Calculations with SG4 in VASP 6.6.1, made for one candidate at a time, are used to identify which of 13 crystals that contain tellurium has a density of 4.4 g/cm³, within 0.1 g/cm³.

For all candidates, the mean atomic mass is known already, as listed here.

```
candidate            mean atomic mass (u)
MgCdTe2 (P-3m1)                        98
ZnCu2GeTe4 (I-4)                       97
Ga3CuP2Te2 (P-4m2)                     74
In3CuSb2Te2 (P-4m2)                   113
BiAs3Te3 (Cm)                         117
Mg3HgTe4 (P-43m)                       98
CdTe (NiAs type)                      120
ZnSnTe2 (R-3m)                        110
Ga2TeSeS (Cc)                          76
Ga2TeS2 (I4_1md)                       66
CdCu2GeTe4 (I-4)                      103
MgHg3Te4 (P-43m)                      142
MgCdTe2 (P-6m2)                        98
```

For crystals that contain tellurium, earlier results indicate that the density is mostly higher where the mean atomic mass is higher. This trend guides the choice. Calculation begins with MgCdTe2 (P-6m2), which gives 6.2 g/cm³. Because the last result is too high, Ga2TeS2 is chosen next for its lower mean atomic mass, 66 u. It yields 4.4 g/cm³. With this value inside the tolerance, the search is complete after two runs.